### Screening crystals of space group Fm-3m by maximum zone-centre phonon frequency without LO shift

There are 14 crystals of space group Fm-3m to choose from. We want one with a maximum zone-centre phonon frequency without LO shift of 325 cm⁻¹, give or take 30 cm⁻¹. We calculate one candidate at a time with PBEsol in VASP 6.6.1. We already have the bulk modulus for each candidate from earlier calculations. Here they are.

```
candidate,bulk modulus (GPa)
Li3Au,38
Li3Bi,30
K3P,17
Ba2HfTiO6,177
KSbF6,16
BaCaZr2O6,165
Li3Sb,34
Li3Ge,35
Na2MnF6,29
Cs2TeI6,12
Mg2Sc6N,66
NaCeTi2O6,196
Rb2SeCl6,14
NaLiTa2O6,209
```

For crystals of space group Fm-3m, earlier results show that the bulk modulus and the maximum zone-centre phonon frequency without LO shift mostly rise together. So a higher bulk modulus points to a higher maximum zone-centre phonon frequency without LO shift. I chose candidates with this in mind.

First we calculate Ba2HfTiO6. It gives 789 cm⁻¹.

Since the result is too high, we look for a lower bulk modulus. Li3Au has 38 GPa. Its result is 378 cm⁻¹.

Fitting a straight line to the last two results, we expect the target at a bulk modulus of about 20 GPa. The best match left is K3P, with 17 GPa. This gives 145 cm⁻¹.

A straight line through the last two results puts the target at a bulk modulus of about 33 GPa. Of the crystals left, Li3Sb comes closest, at 34 GPa. It gives 344 cm⁻¹.

This is within the tolerance. So this crystal is the one, found after four runs.